This section looks for the biaxial strain in the (0001) plane at which the strain normal to the plane of TaNbCo6 (P-6m2) is 0.871 %, within 0.200 %. All runs use PBEsol in VASP 6.6.1. Calculations can be carried out only at the following settings: -2.4, -1.2, +1.2 and +2.4 %.

At +2.4 %, the first run gives -1.520 %. Because a crystal that is stretched in a plane usually gets thinner across it, a value that is too low indicates which side to search next. The choice is +1.2 %, giving -0.741 %. Next, a linear estimate through the last two runs gives about -1.3 %, so the run is made at -1.2 %, the nearest available. It gives 0.744 %. That result lies within the tolerance, so the search stops here after three runs.